The band gap across crystals that contain zinc and how to hit a target

This section looks for a crystal among 12 crystals that contain zinc whose band gap is 2.02 eV, give or take 0.20 eV. Candidates are calculated one by one with HSE06 in the unnamed code. The table below summarizes what earlier calculations give for the mean nearest-neighbour distance of each candidate.

```json
[
  {"candidate": "ZnGeSe3 (R-3)", "mean nearest-neighbour distance (Å)": 2.4230},
  {"candidate": "ZnGeO3 (R-3)", "mean nearest-neighbour distance (Å)": 1.8939},
  {"candidate": "Zn4CdTeSe4 (R3m)", "mean nearest-neighbour distance (Å)": 2.5103},
  {"candidate": "MgZn3C4N8 (R-3m)", "mean nearest-neighbour distance (Å)": 1.4631},
  {"candidate": "ZnGeP2 (P-4m2)", "mean nearest-neighbour distance (Å)": 2.3535},
  {"candidate": "HfZn2SnO6 (R3)", "mean nearest-neighbour distance (Å)": 2.0344},
  {"candidate": "ZnGeS3 (R-3)", "mean nearest-neighbour distance (Å)": 2.2950},
  {"candidate": "Zn2GaCuTe4 (I-42m)", "mean nearest-neighbour distance (Å)": 2.6228},
  {"candidate": "SrZnSi (P6_3/mmc)", "mean nearest-neighbour distance (Å)": 2.7785},
  {"candidate": "ZnSe (wurtzite)", "mean nearest-neighbour distance (Å)": 2.4678},
  {"candidate": "Y3ZnN (Pm-3m)", "mean nearest-neighbour distance (Å)": 2.5844},
  {"candidate": "Cu2ZnSnSe4 (I-4)", "mean nearest-neighbour distance (Å)": 2.4602}
]
```

Among crystals that contain zinc, earlier results indicate that the mean nearest-neighbour distance and the band gap tend to move in opposite directions. This is used to guide the choice. The first candidate is MgZn3C4N8, with a band gap of 3.40 eV. Since the result is above the target, the next candidate should have a larger mean nearest-neighbour distance. We pick ZnGeO3 (1.8939 Å), which gives 4.44 eV. Here the trend fails: ZnGeO3 lands further from the target, so factors other than the mean nearest-neighbour distance must play a part. The search goes on. With the result above the target, we try Cu2ZnSnSe4, whose mean nearest-neighbour distance of 2.4602 Å is larger. Its result is 0.87 eV. The last two results, joined by a straight line, suggest a mean nearest-neighbour distance of about 2.2778 Å. The closest remaining match is ZnGeS3, with 2.2950 Å, giving 1.93 eV. That makes it the crystal the search was after, and it ends after four runs.